## On the shear strain between [0001] and [1-100] required for a chosen mean nearest-neighbour distance in Rb2SI3Br3 (R3m)

We determine the shear strain between [0001] and [1-100] at which the mean nearest-neighbour distance of Rb2SI3Br3 (R3m) reaches 2.8396 Å to within 0.0009 Å, using PBEsol calculations in Quantum ESPRESSO 7.5. The settings considered here are limited to 0, +1.5, +3 and +4.5 %.

Starting at 0 %, we obtain 2.8497 Å. With the extreme setting yielding an excessive value in the first run, the remaining candidates all lie on a single side. The subsequent calculation at +3 % returns 2.8395 Å. Agreement with 2.8396 Å is thus achieved within the tolerance, concluding the search after two runs.